## The minimum direct gap of crystals of three elements: a search for a given value

To identify which of 12 crystals of three elements reaches a minimum direct gap of 0.982 eV within 0.100 eV, the minimum direct gap is calculated candidate by candidate with PBEsol+D3(BJ) as implemented in Quantum ESPRESSO 7.5. The geometries used here had been obtained beforehand by relaxation with PBEsol.

The mean atomic mass is already known for each candidate and is listed in the following table.

| candidate | structure | mean atomic mass (u) |
|---|---|---|
| Mg3CdF8 | Cmmm | 28.11 |
| Ga3InO6 | Cm | 42.00 |
| Al4Sb3As | I-42m | 68.52 |
| SnSiO4 | P2_1 | 35.13 |
| Cd4TeSe3 | Pmm2 | 101.77 |
| Al4As3P | Cm | 45.46 |
| MgZn3S4 | P3m1 | 43.59 |
| CsAgO | I4/mmm | 85.59 |
| Mg3ZnO4 | C2/m | 25.29 |
| Mg3ZnSe4 | C2/m | 56.77 |
| LiCuS2 | Pnnm | 33.65 |
| Cd3PbS4 | Amm2 | 84.08 |

Among crystals of three elements, a higher mean atomic mass has been found in earlier results to go mostly with a smaller minimum direct gap, and the selection was guided accordingly. For Mg3ZnO4, the first crystal calculated, the minimum direct gap comes out as 3.671 eV. This result is too high, so a crystal with a higher mean atomic mass is taken next: Al4Sb3As, with a mean atomic mass of 68.52 u. It gives 0.982 eV. This crystal is therefore the one that was sought, and the search was concluded after two runs.